For K2Te (antifluorite), the in-plane stress depends on the biaxial strain in the (001) plane. The aim is an in-plane stress of 0.5 GPa, within 0.1 GPa. We calculate it with PBE in SIESTA 5.4.2. Calculations are available only at the following settings: -2, -1, +1 and +2 %.

The search starts at -1 %, which gives -0.3 GPa. The current value is too low. We recall that more stretching needs more tensile stress. This points to +2 % as the next setting, and the calculation gives 0.5 GPa. This lies within the tolerance of the target, so the search ends.